The task is to find, among 8 crystals that contain lithium, a crystal with a minimum direct gap of 3.3 eV within 0.1 eV. We use TM in VASP and treat the candidates one by one. The table below lists the mean nearest-neighbour distance for every candidate, taken from earlier calculations.

\begin{tabular}{lrr}
\hline
candidate & structure & mean nearest-neighbour distance (Å) \\
\hline
LiAlC & half-Heusler & 2.1096 \\
Li2SnTe3 & Imm2 & 2.7014 \\
LiInSe2 & R-3m & 2.7548 \\
LiInS2 & I-42d & 2.4195 \\
LiInS2 & R-3m & 2.6291 \\
LiInO2 & R-3m & 2.2096 \\
LiGaC & half-Heusler & 2.1350 \\
Li2SiTe3 & Imm2 & 2.5582 \\
\hline
\end{tabular}

The choice of the next candidate follows a trend seen in earlier results for crystals that contain lithium: a larger mean nearest-neighbour distance mostly comes with a smaller minimum direct gap.

The search starts with LiGaC. Its minimum direct gap is 1.9 eV. Since the result falls short of the target, the next candidate has a smaller mean nearest-neighbour distance. We take LiAlC (2.1096 Å) and find 3.3 eV. The crystal therefore satisfies the condition, and the search stops here.